The question is at which pressure the lattice parameter a of Li4GeCO6 (C2) reaches 9.3684 Å, within 0.0100 Å. Calculations with PBEsol in the unnamed plane-wave code answer it. Calculations are available only at 0, 4, 8, 12 and 16 GPa, so the answer must be chosen from these settings.

The search begins at 0 GPa with a value of 9.4185 Å. The value so far is too high. Since pressure usually shortens the lattice parameters, the next run uses 8 GPa, which gives 9.2932 Å.

A straight line through the two latest results gives about 3.2 GPa for the target. The nearest available setting, 4 GPa, yields 9.3676 Å. This meets the target: at 4 GPa, the value is 9.3676 Å, found after three runs.